# Lattice parameter a of ZnS (zinc blende) as a function of share of Zn replaced by Rh

Which share of Zn replaced by Rh gives ZnS (zinc blende) a lattice parameter a of 5.447 Å, within 0.001 Å? This is found by calculation, with MACE-MPA-0 in MACE. The available settings are 0, 3.7, 6.25 and 12.5 %, and no others.

First run at 6.25 %: the result is 5.454 Å.
That is too high, and one run does not show which way to go. A second run at 12.5 % gives 5.457 Å.
This went the wrong way, so 3.7 % is tried instead. It gives 5.451 Å.
That moved towards the target without reaching it, so the next run goes further, to 0 %. It gives 5.448 Å.
0 % is the answer, with 5.448 Å. In total the search used four runs.